We now ask which of 12 crystals that contain sulfur has an effective hole mass of 0.709 mₑ, within 0.030 mₑ, calculating the effective hole mass for one candidate at a time with LDA (VWN) in FLEUR MaX-R8.1. Before these calculations were made, the crystal structures had been relaxed with a different method, PBE+D3(BJ). Earlier calculations provide the band gap for each of the candidates, and we collect these values in the table that follows.

```
candidate  structure  band gap (eV)
Ga4Te3S         P3m1          0.348
MoS2        P6_3/mmc          0.691
PtSn2S6        P-3m1          0.470
Hf3Se2S4        P3m1          0.344
ZrPtS4          P2/m          0.479
SiSn3S8        P-3m1          0.751
WMoS4          P-6m2          0.737
BaBiS2F       P4/nmm          0.790
CdSnS2           R3m          0.564
HfPtS4          P2/m          0.552
WS2         P6_3/mmc          0.804
ZrSeS           P3m1          0.307
```

Within crystals that contain sulfur, earlier results show that a larger effective hole mass is mostly found together with a larger band gap, and we let this guide the choice.

1. Beginning with HfPtS4, we find an effective hole mass of 0.554 mₑ.
2. To raise the result, a candidate with a larger band gap is selected: MoS2 (0.691 eV), giving 0.699 mₑ.

That falls within the tolerance, so the search ends here with this crystal after two runs.